# Finding the biaxial strain in the (001) plane at which Ge4Se3S (Pm) reaches a target strain normal to the plane

We look for the biaxial strain in the (001) plane that brings the strain normal to the plane of Ge4Se3S (Pm) to 0.4 % (tolerance 0.1 %), calculating with rev-vdW-DF2 in VASP. Only a fixed set of settings can be run here: -1, -0.5, +0.5 and +1 %.

A first run at +0.5 % comes out at -0.2 %.

The value so far is too low. Since a crystal that is stretched in a plane usually gets thinner across it, the next setting to try is -0.5 %. It gives 0.1 %.

Drawing a straight line through the last two results gives roughly -1.50 %. The nearest setting we can use is -1 %, and it gives 0.4 %.

Good enough. The search is finished.

The table below lists every run so far, earliest first.

```
strain (%)	normal strain (%)
0.5	-0.2
-0.5	0.1
-1	0.4
```